The share of Sc replaced by Ti that brings the density of ScRu (CsCl type) to 7.910 g/cm³ ± 0.060 g/cm³ is sought, using PBEsol in VASP. Calculations can be set up at 0, 25, 50, 75 and 100 % and at no other settings.

Starting at 75 % gives 8.481 g/cm³. This is too high, and one run does not show which direction lowers it. A second run at 50 % gives 8.206 g/cm³. A straight-line estimate gives about 23 %. The nearest setting, 25 %, yields 7.918 g/cm³. The target is met within the tolerance, which ends the search.